Problem: find the pressure for which the mean nearest-neighbour distance of MgAuSn (half-Heusler) is 2.722 Å, within 0.003 Å. Method: calculations with PET-MAD-S 1.6, carried out in UPET. Only the settings 0, 1.5, 3, 4.5 and 6 GPa are available for the runs, so the answer has to be one of these.

The first run, at 0 GPa, gives 2.790 Å.

The value so far is too high. Since pressure usually brings the atoms closer together, the next setting to try is 3 GPa, which gives 2.754 Å.

From a straight line through the two latest points, the target should be near 5.7 GPa. At 6 GPa, the nearest possible setting, we get 2.724 Å.

Since this value lies within the tolerance, no further run is needed.